The aim of this part is to find the biaxial strain in the (001) plane at which the volume per atom of VRu (CsCl type) reaches 12.85 Å³, to within 0.01 Å³, using LDA calculations in VASP 6.6.1. Only the settings -2, -1, 0, +1 and +2 % were available for the runs.

The search begins at +1 %, where the result is 12.94 Å³.

Physics gives a clear hint here: stretching a crystal usually gives it more volume. With the value too high, the next setting to try was 0 %, and it produced 12.85 Å³.

As this falls within the allowed deviation from 12.85 Å³, the search stopped here, having taken two runs in total.